The task was to find a crystal with a density of states near the Fermi level of 0.14 states/eV per atom, within 0.02 states/eV per atom, among 9 crystals that contain titanium. Calculations used PBE in VASP, one crystal after another.

The mean atomic mass did not need calculating. It was known for all candidates, as follows.

| candidate | mean atomic mass (u) |
|---|---|
| TiSiN2 (R-3m) | 26.0 |
| TiO (rock salt) | 31.9 |
| Ti3Ru2 (I4/mmm) | 69.1 |
| TiMnSb2 (P-3m1) | 86.6 |
| Ti2Co3Ag (R-3m) | 63.4 |
| TiInN2 (C2/m) | 47.7 |
| TiPtSi (F222) | 90.3 |
| CsTi2P2 (I4/mmm) | 58.1 |
| TiWSe5 (I4mm) | 89.5 |

The choice followed earlier results for crystals that contain titanium. In these, the density of states near the Fermi level was mostly higher where the mean atomic mass was higher.

We started with TiO. It gave 0.64 states/eV per atom. Above the target. A crystal with a lower mean atomic mass was needed. We took TiSiN2 (26.0 u), which gave 0.15 states/eV per atom. That result lay within the tolerance. This was the crystal looked for, found after two runs.